The aim is to find the pressure at which BaZrAl2O6 (P2_1/m) has a lattice parameter b of 9.09 Å, within 0.03 Å. Each run is a rigid-ion Morse calculation in LAMMPS 22 Jul 2025. The choice of setting is restricted to 0, 1.5, 3 and 6 GPa.

A first calculation at 0 GPa yields 9.40 Å. The search moves to 1.5 GPa, because the value is too high and pressure usually shortens the lattice parameters. At 1.5 GPa the result is 9.25 Å. From the last two runs, a linear estimate gives roughly 3.1 GPa. The closest setting that can be used is 3 GPa. It yields 9.10 Å. This meets the target: 3 GPa gives 9.10 Å.